# GaBP2 (P3m1): choosing the pressure to reach a given mean nearest-neighbour distance

The question here is at which pressure the mean nearest-neighbour distance of GaBP2 (P3m1) reaches 2.034 Å, within 0.001 Å. I answered it with LDA calculations in CP2K 2026.2. Only a fixed set of settings could be run, namely 0, 1.5, 3 and 6 GPa.

A first run at 3 GPa resulted in 2.047 Å.

The last result was too high, and because pressure usually brings the atoms closer together, the following run used 6 GPa. It returned 2.034 Å. This is within the tolerance, so the search ended there after two runs.